Among 15 crystals that contain aluminium, we look for one whose band gap equals 3.157 eV, within 0.070 eV, calculating one candidate after another with rev-vdW-DF2 in Quantum ESPRESSO 7.5. All calculations use structures relaxed beforehand with PBEsol. Below, each candidate appears with its known mean atomic mass.

\begin{tabular}{lrr}
\hline
candidate & structure & mean atomic mass (u) \\
\hline
AlGaSbN & P3m1 & 58.1 \\
AlGa2In2P5 & Cm & 55.1 \\
AlIn2Sb2P5 & Cm & 65.5 \\
AlBP2 & R3m & 24.9 \\
AlInP2 & P-4m2 & 50.9 \\
AlGaAsN & P3m1 & 46.4 \\
AlGaH6 & Imma & 12.8 \\
Ti2Al5W & Pmm2 & 51.8 \\
Al3As2P & P3m1 & 43.6 \\
Al3Ga2Sb2As3 & R3m & 68.9 \\
Al4Ga2As5N & P3m1 & 53.0 \\
Al4SeS3 & Pm & 35.4 \\
AlH3 & Fd-3m & 7.5 \\
Sc2Al2InN5 & R3m & 32.9 \\
GaAlAs2 & R3m & 61.6 \\
\hline
\end{tabular}

The search draws on earlier results for crystals that contain aluminium, which show that a higher mean atomic mass mostly comes with a smaller band gap.

We start with Al4Ga2As5N, which gives 0.000 eV. This is too low, so the next candidate has a lower mean atomic mass: AlH3, at 7.5 u. It gives 3.167 eV. This crystal matches the target of 3.157 eV, so no further candidate is needed.